This search looked for a density of 9.784 g/cm³, within 0.100 g/cm³, among 11 crystals that contain nitrogen. The density was computed candidate by candidate with MACE-MPA-0 in MACE. The mean atomic mass of each candidate was already known and is listed below.

<table>
<tr><th>candidate</th><th>mean atomic mass (u)</th></tr>
<tr><td>Al4In2As3N3 (Cm)</td><td>50</td></tr>
<tr><td>TaCr2CN2 (Amm2)</td><td>54</td></tr>
<tr><td>Y2Sc3N5 (C2/m)</td><td>38</td></tr>
<tr><td>GaInB2N4 (P2/m)</td><td>33</td></tr>
<tr><td>Zr4CN3 (Pm-3m)</td><td>52</td></tr>
<tr><td>Zr3NbC2N2 (R-3m)</td><td>52</td></tr>
<tr><td>Zr2CN (P4/mmm)</td><td>52</td></tr>
<tr><td>Zr2V3N5 (R-3m)</td><td>41</td></tr>
<tr><td>Nb2MoCN2 (P-6m2)</td><td>54</td></tr>
<tr><td>Ti4Nb2CN5 (P-3m1)</td><td>38</td></tr>
<tr><td>Sc5B2N7 (C2/m)</td><td>25</td></tr>
</table>

The choice of candidates followed a trend seen in earlier results for crystals that contain nitrogen: where the mean atomic mass was higher, the density was mostly higher as well.

The first candidate was Zr2CN, with a calculated density of 6.880 g/cm³.

Since the value fell short of the target, TaCr2CN2 was chosen for its higher mean atomic mass of 54 u. Its result was 9.825 g/cm³.

The match was found here, after two runs.